The question is at which pressure the minimum direct gap of Se2C (Pa-3) reaches 2.04 eV, within 0.05 eV. Calculations with LDA in SIESTA 5.4.2 are used to answer it. The geometries were not relaxed in these calculations but taken from an earlier relaxation with r2SCAN+rVV10. Calculations could be carried out only at the following settings: 0, 1.5, 3 and 6 GPa.

The first run, at 0 GPa, gave 2.57 eV. Because the first run was made at the extreme setting and its result was too high, the search can proceed in one direction only. The run at 3 GPa followed and gave 2.15 eV. The result moved towards the target without reaching it. A run further on, at 6 GPa, gave 1.88 eV. No available setting gives a result within the tolerance. The two settings on either side of the target of 2.04 eV are 3 GPa and 6 GPa, and the closer of them is 3 GPa, which gave 2.15 eV. Linear interpolation between their results indicates a setting of about 4.2 GPa.